The target is a bulk modulus of 43.83 GPa for Al (fcc), with a tolerance of 2.00 GPa. The setting varied is share of Al replaced by In, and each point is calculated with PBEsol in VASP 6.6.1. Runs are restricted to 0, 25, 75 and 100 %, with no intermediate settings possible.

We start at 0 % and obtain 81.55 GPa.
Too high a value from the first run, made at the outermost setting, leaves one side to search. Running 75 % next yields 48.62 GPa.
The direction is right, so the search continues further, to 100 %, and obtains 43.79 GPa.
This meets the target within the tolerance, which ends the search.